I looked for the thickness of a film with (11-20) faces that brings the electron affinity of GaBN2 (P3m1) to 1.76 eV, within 0.01 eV, using mTASK in VASP. Before these calculations, the structures had been relaxed with HSE06, which is another method. The calculations can only be done at 4.3, 5.7, 7.2 and 8.6 Å. Any answer has to come from that set.

At 4.3 Å, the first calculation comes out at 2.19 eV.

That first value was too high, and because it came from the setting at the edge of the range, there's just one direction left to try. 5.7 Å came next and gave 1.76 eV. That sits within the tolerance of the target, so no further runs are needed. Total: two runs.